## Finding the strain along [100] under uniaxial stress that gives Nb2AsP (Cm) the uniaxial stress we want

The question here is at which strain along [100] under uniaxial stress the uniaxial stress of Nb2AsP (Cm) reaches 1.183 GPa, within 0.300 GPa. We'll answer it with PET-OMAD-S calculations in UPET 0.3.1. We can only run it at -1.6, -0.8, +0.8 and +1.6 %, so those are the settings to pick from.

Starting at −1.6 %, we get −2.621 GPa. So far the result is too low. The physics helps here: more stretching needs more tensile stress. Following that, we pick −0.8 %, which comes out at −1.256 GPa. From a straight line through the last two runs, the target should be around +0.63 %. We run at +0.8 %, the nearest available setting, and get 1.294 GPa. That lands inside the tolerance around the target of 1.183 GPa, so we stop.